## Finding the biaxial strain in the (001) plane that gives HfTi5Sn4 (P4/m) a chosen mean nearest-neighbour distance

Using VASP 6.6.1 with r2SCAN, runs at several values of the biaxial strain in the (001) plane are made until the mean nearest-neighbour distance of HfTi5Sn4 (P4/m) is within 0.0010 Å of 2.7664 Å. Runs are available only at the following settings: -0.75, 0, +0.75 and +1.5 %.

A first run at 0 % yields 2.7726 Å. At this point the value is too high. We know that stretching a crystal usually moves its atoms apart. Following that, the next choice is −0.75 %, and the result is 2.7664 Å. That is within the tolerance of the target, so the search ends after two runs in total.